Finding a target mean nearest-neighbour distance among crystals that contain oxygen

To find, among 10 crystals that contain oxygen, the one with a mean nearest-neighbour distance of 1.98 Å, within 0.02 Å, I calculated the candidates one by one using r2SCAN in VASP. The table below lists the mean atomic mass of each candidate, which was already known.

| candidate | mean atomic mass (u) |
|---|---|
| ZrHfGe2O8 (Cm) | 45.25 |
| HfTiPb2O6 (P4mm) | 73.68 |
| Al2O3 (Ia-3) | 20.39 |
| ZrSi2O6 (C2) | 27.04 |
| ScNbO4 (Cmmm) | 33.64 |
| LaLuSc2O6 (I-42m) | 49.98 |
| Y3CoO6 (P-62m) | 42.16 |
| LiTaO3 (R-3c) | 47.18 |
| SO3 (R-3c) | 20.01 |
| Ti2MnO4 (spinel) | 30.67 |

Earlier results for crystals that contain oxygen show that those with a higher mean atomic mass mostly have a larger mean nearest-neighbour distance, and I used this to guide the choice. The search began with HfTiPb2O6, at 2.05 Å. Since the result was above the target, I moved to LiTaO3, with a lower mean atomic mass of 47.18 u, and got 1.97 Å. That makes this crystal the one being looked for, and the search stops here.